Which biaxial strain in the (110) plane brings the minimum optical phonon frequency of BP (zinc blende) to 817 cm⁻¹? We accept results within 3 cm⁻¹. Each run is done with VASP at the PBEsol level. The list of possible settings is fixed: -2.4, -1.2, +1.2 and +2.4 %. Runs at other settings are not possible.

Starting point: +1.2 %. This gives 785 cm⁻¹. Too low so far. We do not yet know which way to move, so we test −1.2 %. This gives 819 cm⁻¹. That is within the tolerance of the target. The search ends here. If exactly 817 cm⁻¹ is needed, interpolation points to about −1.06 %.